## Selection by Young's modulus within a set of crystals that contain lead

The question is which of 9 crystals that contain lead has a Young's modulus of 48.79 GPa, within 5.00 GPa. The Young's modulus is calculated one candidate at a time with PET-OMat-S in UPET.

For each candidate, the volume per atom is already available from earlier calculations. These values are collected in the following table.

```
candidate	volume per atom (Å³)
SnPb3Te4 (Cmmm)	34.861
Ag2Pb3 (P-3m1)	27.649
Cu2PbO3 (Cmmm)	14.039
Si5PbC6 (P3m1)	11.682
Sn2PbTe2Se (P3m1)	32.158
Si4Ge6SnPb (C2)	24.915
V3Mn3SnPb (P3m1)	14.804
Cs2SnPbI6 (Pmn2_1)	47.903
NiPtRh2Pb8 (P422)	23.165
```

Within crystals that contain lead, the volumes per atom and Young's moduli from earlier results mostly move in opposite directions. A larger volume per atom thus points to a lower Young's modulus. This guides which candidate is tried next.

We start with Si5PbC6. The calculation gives 319.89 GPa.

The target is lower than this result. A candidate with a larger volume per atom is therefore chosen. Cs2SnPbI6, at 47.903 Å³, gives 11.47 GPa.

The result falls short of the target. So we choose SnPb3Te4, whose volume per atom is smaller at 34.861 Å³. Its result is 47.74 GPa.

This is the crystal that was looked for. No further candidates need to be checked.